# Worked solution: matching the volume per atom of Ag6AsPS6 (R3) by choice of pressure

Here I determine the pressure at which Ag6AsPS6 (R3) reaches a volume per atom of 19.801 Å³, within 0.040 Å³, by calculation with r2SCAN+D3(BJ) in VASP 6.6.1. For the calculations, I am limited to 0, 0.5, 1 and 1.5 GPa.

I start at 0 GPa, which gives 20.530 Å³. The result is too high. I know that pressure lowers the volume per atom, so the next setting is 0.5 GPa. It gives 20.259 Å³. A linear estimate from the last two runs puts the target at about 1.35 GPa. I use the nearest setting, 1.5 GPa, and obtain 19.777 Å³. This is within the tolerance, so the search ends here after three runs.